Using rigid-ion Morse in LAMMPS, we calculate the volume per atom of 9 crystals of space group I4mm one at a time until one reaches 14.36 Å³, within 0.06 Å³. The following list gives the known mean atomic mass for all candidates.

```
candidate,mean atomic mass (u)
Sr2CaZr2O7,42.5
BaSrTiO4,48.1
BaSr3Zr2Sn2O12,50.6
Ba3SrZr2Sn2O12,55.6
Sr3TiSnO7,45.1
BaCaTiO4,41.3
Sr3ZrTiO7,42.8
SrCaTiO4,34.2
Sr2CaTi2O7,35.3
```

Earlier results for crystals of space group I4mm show that those with a higher mean atomic mass mostly have a larger volume per atom, and we use this to guide the choice of the next candidate.

For the first candidate, SrCaTiO4, the calculation gives 13.14 Å³. The result is too low, so we pick Sr3TiSnO7, which has a higher mean atomic mass of 45.1 u. Its calculation gives 13.79 Å³. A linear estimate based on the last two results gives a mean atomic mass of about 54.7 u, and Ba3SrZr2Sn2O12, with 55.6 u, is closest among the remaining candidates. Its result is 14.31 Å³. We have therefore found the crystal in question and can stop here.